For Sn2SeS (Pmc2_1), the number of layers required to bring the band gap to 0.812 eV, within 0.030 eV, was established by a series of r2SCAN calculations with VASP. All calculations were performed on geometries previously relaxed with rev-vdW-DF2. Only the settings 1, 2, 3 and 4 layers could be sampled in the calculations.

The first calculation, performed at 3 layers, yielded 0.990 eV.

As the result exceeded the target and one run does not indicate the direction, a second calculation was performed at 4 layers, yielding 0.827 eV. This meets the target: at 4 layers, a value of 0.827 eV is obtained, close to 0.812 eV, after two runs.